## The share of V replaced by Ta at which VCo2Ni (R-3m) reaches a target lattice parameter a

To find where the lattice parameter a of VCo2Ni (R-3m) equals 5.18 Å within 0.01 Å, we vary the share of V replaced by Ta and calculate each setting with SevenNet-0 in SevenNet. We compute this quantity only at 0, 33.3, 66.7 and 100 %.

The search begins at 66.7 %, which yields 5.13 Å. The value falls short of the target. Since one run does not reveal the direction, we calculate a second point at 100 % and obtain 5.18 Å. This result lies within the tolerance, and the search ends.